The goal is a density of 3.947 g/cm³ for Cs2ClF (R-3m), within 0.007 g/cm³. We look for the biaxial strain in the (0001) plane that gives it. The runs use r2SCAN in GPAW 26.7.0. There are runs at -1.2, 0, +1.2 and +2.4 %. Those are the only settings we can use.

First try: 0 %. That gives 3.900 g/cm³. The value came out too low. What we know is that stretching a crystal usually lowers its density. So -1.2 % is the sensible next step. It gives 3.944 g/cm³. That result falls inside the tolerance. The search ends here, with two runs in total.